At which biaxial strain in the (001) plane does the density of GaAgSe2 (I-42d) reach 5.60 g/cm³, within 0.01 g/cm³? To answer this, calculations with PBEsol in GPAW are run at several settings. For this question we are restricted to runs at 0, +1.5, +3 and +4.5 %.

At 0 %, the initial run gives a value of 5.70 g/cm³. The result up to this point is too high. It is known that stretching a crystal usually lowers its density, so the setting has to be shifted accordingly, and with +1.5 % the calculation gives 5.66 g/cm³. That step was in the right direction but too small, and a run further along at +3 % yields 5.62 g/cm³. The last step went the right way but not far enough, so the next run is at +4.5 %, further on. It gives 5.60 g/cm³. Since this is within the tolerance, no further runs are needed, and the search ends after four runs.